# Films that contain cadmium: picking a crystal with the desired minimum direct gap

There are 8 films that contain cadmium to choose from, and the goal is a minimum direct gap of 1.6 eV within 0.1 eV. Candidates are calculated in turn with PBEsol in the unnamed code.

Earlier calculations give the mean nearest-neighbour distance for every candidate, listed below.

\begin{tabular}{lrrr}
\hline
candidate & crystal structure & film & mean nearest-neighbour distance (Å) \\
\hline
SrZnCdAs2(11-20) & P3m1 & 8.6 Å & 2.644 \\
Cd3SeS2(11-20) & P-3m1 & 7.7 Å & 2.561 \\
Mg3Zn2CdO6(10-10) & P31m & 14.9 Å & 1.960 \\
CdSn4Se5(110) & I4/m & 13.2 Å & 2.738 \\
CdSiP2(110) & I-42d & 10.0 Å & 2.296 \\
MgZnCdO3(010) & Cm & 6.6 Å & 1.940 \\
Cd3Hg2SeS4(100) & I-4m2 & 4.2 Å & 2.461 \\
BaCd2As2(10-11) & P-3m1 & 10.4 Å & 2.766 \\
\hline
\end{tabular}

For films that contain cadmium, earlier results link a larger mean nearest-neighbour distance to a smaller minimum direct gap in most cases. This is used to pick the next candidate. First up is BaCd2As2(10-11). Its minimum direct gap comes out at 0.3 eV. The result is below the target, so I moved to a crystal with a smaller mean nearest-neighbour distance, namely Mg3Zn2CdO6(10-10) at 1.960 Å. It gives 1.6 eV. With this result inside the tolerance, the search is complete after two runs.